Exercise: at which biaxial strain in the (001) plane does the volume per atom of SiGe5N8 (Pm) reach 11.92 Å³, within 0.02 Å³? We answer this with calculations using PBEsol in VASP 6.6.1. Calculations are available only at -1.5, -0.75, 0, +0.75 and +1.5 %.

We start at +1.5 %. The result is 12.24 Å³. We have a value that is too high. It is known that stretching a crystal usually gives it more volume. This points to +0.75 % as the next setting. That run gives 12.13 Å³.

A straight line through the last two runs reaches the target at about -0.68 %. The nearest setting available is -0.75 %. It gives 11.92 Å³. This is within the tolerance, so the search ends.